# Search among crystals that contain sulfur for a set effective electron mass

Search among 8 crystals that contain sulfur for an effective electron mass of 0.481 mₑ, tolerance 0.020 mₑ. Method: vdW-DF-cx in SIESTA 5.4.2, one candidate per run. Before these calculations, the structures were relaxed with PBE. The table lists the minimum direct gap for each candidate, from earlier calculations.

| candidate | structure | minimum direct gap (eV) |
|---|---|---|
| La4S3N2 | Pnnm | 1.64 |
| Zr3HfS8 | P-4m2 | 0.78 |
| Y2ZrS2N2 | P-6m2 | 0.83 |
| Zn2CdHgS4 | P3m1 | 0.72 |
| ZrHf3S8 | P-4m2 | 0.64 |
| Hf3TiS8 | P-4m2 | 0.33 |
| Lu2ZrS2N2 | P-6m2 | 1.06 |
| KNa2S3 | Amm2 | 1.61 |

Earlier results on crystals that contain sulfur are used here. In that group, the effective electron mass is mostly larger where the minimum direct gap is larger.

The first run is on Y2ZrS2N2. It gives 0.652 mₑ. Above target. Next candidate: ZrHf3S8, whose minimum direct gap is smaller at 0.64 eV. Result: 0.480 mₑ. This is the crystal that was looked for. The search ends after two runs.